One at a time, candidates from 10 crystals of space group I-42d are calculated with rev-vdW-DF2 in CP2K until one shows a band gap of 0.7 eV, within 0.1 eV. Previous calculations provide the volume per atom for all candidates.

```
candidate  volume per atom (Å³)
MgSiP2                     21.0
GeO2                       16.0
AuBS2                      16.0
GaAuTe2                    31.2
LiGaS2                     20.2
LiBS2                      14.7
ZnSnP2                     23.4
SiTe2                      33.4
SnO2                       21.7
GeSnP2                     23.5
```

Since earlier results for crystals of space group I-42d mostly pair a larger volume per atom with a smaller band gap, the candidates are chosen accordingly. GaAuTe2 is taken first, with a result of 0.0 eV. This is too low, so a crystal with a smaller volume per atom comes next: ZnSnP2, with a volume per atom of 23.4 Å³. It gives 0.6 eV. It is thus the crystal that was looked for.